### Finding the biaxial strain in the (0001) plane that gives CdHgTeS (P3m1) the wanted density

Let's find which biaxial strain in the (0001) plane brings the density of CdHgTeS (P3m1) to 6.65 g/cm³, within 0.01 g/cm³. The calculations use PBEsol in VASP. Runs exist for -1.5, -1, -0.5 and 0 %. Those are the only settings we can pick from.

Our first setting is 0 %, and it gives 6.61 g/cm³. The current value is too low. It is known that stretching a crystal usually lowers its density. Following that, the next setting is -1 %, with a result of 6.69 g/cm³. Using a straight line through the two latest runs, we'd expect the target at about -0.50 %. We run the nearest setting, -0.5 %, and get 6.65 g/cm³. So the result falls within the tolerance, and the search is finished after three runs.